We seek the biaxial strain in the (0001) plane at which GaCuO2 (P6_3/mmc) has a band gap of 0.93 eV, to within 0.01 eV. The answer comes from AM05 calculations run in SIESTA. The accessible settings are limited to -0.8, 0, +0.8 and +1.6 %.

Starting at 0 %, the calculation returns 0.89 eV. Since the value is too low and one run gives no trend, a further run follows at -0.8 %. It gives 0.93 eV. The target of 0.93 eV is thus met within the tolerance. The search ends after two runs.